## Screening crystals of three elements by band gap

Which of 9 crystals of three elements has a band gap of 0.98 eV, within 0.09 eV? Band gap is calculated one candidate at a time with HSE06 in VASP 6.6.1. Formation energy for each candidate, from earlier calculations:

| candidate | structure | formation energy (eV/atom) |
|---|---|---|
| MgInSb | half-Heusler | 0.0963 |
| Ba8S7O | P-3m1 | -2.2210 |
| CdSnO3 | R3c | -1.4671 |
| HgZnTe2 | I-42d | -0.4403 |
| AlAgTe2 | P-4m2 | -0.4685 |
| CsZnAs | P-6m2 | -0.5162 |
| Al2BP3 | Imm2 | -0.4767 |
| Sn2PbTe3 | P-3m1 | -0.3368 |
| SiPbO4 | I-4 | -1.7101 |

For crystals of three elements, earlier results link a higher formation energy mostly to a smaller band gap, which guides the next choice.

CdSnO3 first: 2.51 eV.

The result is too high, so HgZnTe2 follows, its formation energy higher at -0.4403 eV/atom. Result 0.95 eV.

This crystal meets the target of 0.98 eV within tolerance. Search ends.